Goal: a density of 5.85 g/cm³, with a tolerance of 0.30 g/cm³. Candidates: 14 crystals of space group Cmmm. Method: PBE in CP2K 2026.2, one crystal per run. The mean atomic mass is already known for every candidate:

```
candidate	mean atomic mass (u)
TiTa3	147.7
TiGeSe4	72.7
MgW	104.1
ReW2S6O3	66.2
HfV3	82.8
Mg3ZnSe4	56.8
Ba2SrSn3O9	57.5
ZrHfCo4Ge4	79.6
PtIrO4	75.2
Y3NbO7	42.9
VW	117.4
NbW	138.4
SiGeSn2O8	38.8
La2LuAl3O9	45.2
```

In earlier results on crystals of space group Cmmm, mean atomic masses and densities mostly rise together: a higher mean atomic mass, a higher density. That guides the choice.

First up: PtIrO4. Result: 11.24 g/cm³. The last result is above the target, so the search moves to a lower mean atomic mass. SiGeSn2O8, with 38.8 u, gives 5.98 g/cm³. That matches 5.85 g/cm³ within the tolerance, so this is the crystal.